### Finding a crystal with a chosen formation energy among crystals that contain selenium

Our task is to find, among 13 crystals that contain selenium, a crystal whose formation energy is −0.299 eV/atom, within 0.030 eV/atom. We use PET-MAD-S 1.6 in UPET 0.3.1 and calculate one candidate after another. For every candidate, the mean atomic mass is known in advance:

```
candidate      structure  mean atomic mass (u)
In2Cu2SeS3            C2                  66.5
Hg4TeSe2S             Pm                 140.0
Cd4TeSe2S             Cm                  95.9
Rb2Na2Se3S3           Cm                  55.0
ZrWSe4                Pc                  98.5
Cd4TeSe3            Pmm2                 101.8
ZnAu2SnSe3S           Cm                 105.9
AgSe         zinc blende                  93.4
YNbSeN2            P-6m2                  57.8
Zn2Cd2TeSe3         Pmm2                  90.0
Cd6TeSe2S3          P3m1                  88.0
Cd2PbSe2S          P-3m1                 103.7
Zn3TeSe2            P3m1                  80.3
```

Here is a helpful pattern from earlier results: among crystals that contain selenium, the mean atomic mass and the formation energy mostly rise together. So we let the mean atomic mass guide our choice.

We begin with Hg4TeSe2S, and the result is −0.219 eV/atom.

The value is above the target. We move to a lower mean atomic mass and pick ZnAu2SnSe3S, with 105.9 u, which gives −0.301 eV/atom.

This crystal meets the target of −0.299 eV/atom, so no more candidates need to be checked. In total the search took two runs.